Which of the point defects in crystals that contain gallium has the required change in volume per atom

The aim is to find, among 12 point defects in crystals that contain gallium, one with a change in volume per atom of −1.9 % to within 0.3 %. Each candidate was calculated in turn with PBE+D3(BJ) in VASP. The table gives the distance to the site's neighbours of each candidate, taken from earlier calculations.

```
candidate    crystal structure                                                                defect  mean distance to neighbours (Å)
GaBPN                    P-6m2                                             O-doped, cell of 36 atoms                             1.91
Ga3P3H2                    R3m                                            Te-doped, cell of 32 atoms                             2.64
Ga2Hg2TeSe3               P3m1                                                                25% Cd                             2.56
Ga4Se3S                   P3m1                                             P-doped, cell of 32 atoms                             2.31
Ga3InSe3S                 P3m1                                            Sb-doped, cell of 32 atoms                             2.58
GaIn3Se4                  P3m1                        25% Sb, −2% biaxial strain in the (0001) plane                             2.92
GaIn3Se2S2                P3m1                                            As-doped, cell of 32 atoms                             2.62
GaSe                       R3m                                             P-doped, cell of 28 atoms                             2.33
Ga8Se5S3                  P3m1                                                              12.5% Si                             2.40
Ga3InSe2S2                P3m1                                            Te-doped, cell of 32 atoms                             2.64
Ga3InTe4                  P3m1                                                                25% As                             2.47
Ga4SeS3                   P3m1  Br-doped, −2.4% biaxial strain in the (0001) plane, cell of 32 atoms                             2.66
```

Going by earlier results for point defects in crystals that contain gallium, candidates with a larger distance to the site's neighbours should mostly have a larger change in volume per atom, so the choice is made on that basis.

The search starts with Te-doped Ga3InSe2S2, giving 2.8 %.

That is too high, so next is a crystal with a smaller distance to the site's neighbours: P-doped GaSe, at 2.33 Å. It gives −1.9 %.

This meets the target of −1.9 %, so it is the crystal in question.